The aim is to find the strain along [0001] under uniaxial stress at which the band gap of InP (wurtzite) reaches 1.081 eV, within 0.010 eV. Calculations with r2SCAN+D4 in the unnamed plane-wave code are used to answer this. Because the runs were restricted to -1, 0, +1 and +2 %, intermediate settings are not considered here.

The first run, at 0 %, gives 1.157 eV. A second run at +2 % serves to find the direction, as the first value is too high. This run yields 0.986 eV.

A straight line through the last two runs reaches the target at about +0.9 %. The nearest available setting is +1 %, which gives 1.075 eV. With this value inside the tolerance, no further runs are needed.